### Finding the biaxial strain in the (0001) plane that gives LaGaO3 (R-3c) a target density

At which biaxial strain in the (0001) plane does the density of LaGaO3 (R-3c) come to 7.143 g/cm³, within 0.010 g/cm³? To answer this, PBEsol calculations are run in VASP 6.6.1 at several settings. The set of settings for which runs can be carried out is fixed to -1.5, -0.75, 0, +0.75 and +1.5 %.

At 0 %, the first calculation gives 7.283 g/cm³. The current result is too high. Since stretching a crystal usually lowers its density, the next setting is chosen on the side that corrects this, which is +0.75 %. It gives 7.211 g/cm³. From the last two runs, a linear estimate puts the target at about +1.46 %. The run is made at +1.5 %, the nearest available setting, and gives 7.140 g/cm³. This result is within the tolerance, so the search ends here.